Which of 10 crystals that contain germanium has a reflectance at 589 nm of 48.0 %, within 1.0 %? The reflectance at 589 nm is calculated with r2SCAN+rVV10 in VASP 6.6.1, one candidate at a time. The following table gives each candidate with its band gap, taken from earlier calculations.

| candidate | structure | band gap (eV) |
|---|---|---|
| GeH4 | P2_12_12_1 | 6.34 |
| Lu2Ge2O5 | P-3m1 | 0.73 |
| GePb5O8 | P-1 | 2.63 |
| GeSn3O6 | R3 | 2.86 |
| PdGeO3 | C2/m | 0.84 |
| PdGeTe3 | C2/m | 0.25 |
| PdGeS3 | C2/m | 1.32 |
| Sc2Ge2O5 | P-3m1 | 1.09 |
| HgGeSe | P3m1 | 0.00 |
| Mg2ZnGe3O6 | Pm | 1.37 |

Since earlier results for crystals that contain germanium mostly pair a larger band gap with a lower reflectance at 589 nm, the candidates are chosen accordingly. Starting with Mg2ZnGe3O6, the result is 23.0 %. This is too low, so a crystal with a smaller band gap is next: HgGeSe, with a band gap of 0.00 eV. It gives 48.2 %. This crystal satisfies the tolerance and is the one looked for, and the search concludes after two runs.